Screening crystals of space group P4/mmm for a given shear modulus

Which of these 13 crystals of space group P4/mmm has a shear modulus of 88.35 GPa, within 5.00 GPa? We calculate the shear modulus with PET-OMat-S in UPET, one candidate at a time.

Earlier calculations provide the volume per atom for all candidates, listed here.

| candidate | volume per atom (Å³) |
|---|---|
| GaTlSeS | 23.59 |
| MoTeO6 | 13.90 |
| CoWSi2 | 12.75 |
| AlInCo6N2 | 10.87 |
| Sr2CrAgO4 | 14.94 |
| Ba2NbFeO6 | 13.98 |
| Hf2CN | 12.10 |
| TiNiSi2 | 12.82 |
| CoRu | 12.17 |
| Al2RhMo | 14.47 |
| Ba2CeWS6 | 26.13 |
| TaNbGa6 | 16.06 |
| La6AlPb | 31.93 |

Earlier results for crystals of space group P4/mmm suggest a trend: a larger volume per atom usually comes with a lower shear modulus. The choice of candidates follows this trend.

For La6AlPb, our first candidate, the calculation gives 17.68 GPa. Since we are below the target, we move to a smaller volume per atom. The candidate is GaTlSeS (23.59 Å³), and it gives 13.07 GPa. The result for GaTlSeS moved away from the target, against the rule of thumb. So volume per atom is not all that counts, and we carry on with the search. To bring the result up, we pick a crystal with a smaller volume per atom, namely MoTeO6 at 13.90 Å³. The calculation gives 132.77 GPa. Drawing a straight line through the two latest results, we expect the target at a volume per atom of about 17.50 Å³. We take TaNbGa6, at 16.06 Å³, and obtain 77.71 GPa. A linear estimate from the last two results points to a volume per atom near 15.64 Å³. The closest remaining candidate is Sr2CrAgO4 (14.94 Å³), which gives 53.47 GPa. This is a reminder that volume per atom is only a guide. The result for Sr2CrAgO4 went the wrong way, and the search goes on. We fell short, so next comes Ba2NbFeO6, whose volume per atom of 13.98 Å³ is smaller. Its result is 87.40 GPa. This crystal is the one we were looking for, since its result lies within the tolerance of the target.